In this exercise, the pressure is varied until the volume per atom of Al4SbPS3 (P-6m2) equals 19.578 Å³ within 0.080 Å³. The values are calculated with r2SCAN+D4 using the unnamed code. Runs may be carried out at 0, 2, 4 and 8 GPa, and at no other settings.

We begin at 0 GPa, which yields 20.450 Å³.

As the value found so far is too high and pressure lowers the volume per atom, the search continues with 4 GPa. The result at this setting is 19.544 Å³.

This agrees with the target within the tolerance, and the search concludes.